The aim was to find the biaxial strain in the (0001) plane at which the maximum atomic spin moment of Ti2VSe2S4 (P3m1) came to 0.78 μB, within 0.01 μB. The runs used PBE+D3(BJ) in GPAW. Only a fixed set of settings was available for the simulations: -3, -2, -1 and 0 %.

At 0 %, the starting point, the result was 0.98 μB. Since the first run, at one end of the settings, had landed too high, the remaining candidates all lay on one side of it. The calculation at -2 % followed and returned 0.78 μB. That was close enough to 0.78 μB, and the search ended after two runs.